Finding the strain along [001] under uniaxial stress that gives ScVSi2 (Pmc2_1) its wanted density

Which strain along [001] under uniaxial stress gives ScVSi2 (Pmc2_1) a density of 4.105 g/cm³, within 0.004 g/cm³, is the question here, and calculations with PET-MAD-S 1.6 in UPET 0.3.1 settle it. Only the settings 0, +1.5, +3 and +4.5 % enter the calculations, so the answer must come from among them.

At 0 %, the first calculation yields 4.134 g/cm³.

The search now has a value that is too high. Because stretching a crystal usually lowers its density, it turns to +1.5 %, and this run produces 4.106 g/cm³.

This is within the tolerance of the target value, so the search ends.